The goal is a minimum direct gap of 2.634 eV for AlGaB4N6 (Pm), give or take 0.030 eV. The question is what biaxial strain in the (001) plane gets there. We use PBEsol calculations in VASP to find out. Runs were possible at a fixed set of settings only. These were -3, -2, -1 and 0 %.

A first calculation at -1 % gives 2.562 eV.

This falls short of the target. A single run cannot show the trend, so we test -3 %. It gives 2.199 eV.

That step went the wrong way. So we try 0 %, on the other side. It gives 2.714 eV.

So the search stops here. The results for -1 % and 0 %, which are neighbours, enclose 2.634 eV. Still, neither is within the tolerance. The closer result belongs to -1 %: 2.562 eV. A straight line between the two would meet the target at about -0.5 %.